The mean nearest-neighbour distance of K2Se (antifluorite) depends on the share of K replaced by Na. The aim is a value of 3.06 Å, within 0.02 Å. The runs use PBE in VASP 6.6.1. Calculations are available only at 0, 25, 50, 75 and 100 %.

The search starts at 50 %. The result is 3.18 Å.

The value so far is above the target. The direction of change is not yet known. A second run at 25 % gives 3.25 Å.

The straight line through the last two points gives 93 %. The nearest possible setting is 100 %. There the value is 2.96 Å.

By a straight line through the last two results, the target lies at about 74 %. Of the available settings, 75 % is nearest. It yields 3.05 Å.

This value is close enough to the target. The search is complete.